The target is a strain normal to the plane of 0.6 % for HfPtS4 (P2/m), within 0.1 %, and the setting to be found is the biaxial strain in the (100) plane. All runs use r2SCAN+D3(BJ) in VASP 6.6.1. The available settings are limited to -1.5, -0.75, +0.75 and +1.5 %, and no runs are possible between or beyond them.

We start at +1.5 %, which gives -1.3 %. So far the result is too low. It is known that a crystal that is stretched in a plane usually gets thinner across it, and this points to +0.75 % as the next setting. That run gives -0.6 %. A straight line through the last two runs reaches the target at about -0.54 %. The nearest available setting is -0.75 %, which gives 0.6 %. That result is close enough to 0.6 %, and the search stops.